# Locating a prescribed band gap within a set of crystals that contain nitrogen

The search covers 12 crystals that contain nitrogen. The target is a band gap of 4.580 eV with a tolerance of 0.100 eV, and each candidate is calculated singly with LAK in VASP. The crystal structures were relaxed beforehand with PBE+D3(BJ). The candidates and their known mean atomic masses are listed below.

| candidate | structure | mean atomic mass (u) |
|---|---|---|
| InAgNCl | R3m | 68.04 |
| ZrSnN2Cl2 | C2/m | 51.47 |
| AlB5N6 | R32 | 13.76 |
| AgNO2 | Imm2 | 38.47 |
| BiSbAsN | R3m | 104.92 |
| HgSiN2 | P-6m2 | 64.17 |
| B5SbN6 | P-6m2 | 21.65 |
| AlB3N4 | Imm2 | 14.43 |
| InB5N6 | P-6m2 | 21.08 |
| HgGeN2 | P-6m2 | 75.31 |
| LiInNCl | R3m | 42.80 |
| InB7P4N4 | Pmm2 | 23.15 |

Earlier results for crystals that contain nitrogen show that the mean atomic mass and the band gap mostly move in opposite directions. This trend guides the choice of candidates.

The calculation begins with InAgNCl and yields 0.251 eV. The result is below the target. Moving to a lower mean atomic mass leads to AlB5N6, whose mean atomic mass is 13.76 u. The calculation gives 4.539 eV. This crystal is therefore the one sought, and the search ends.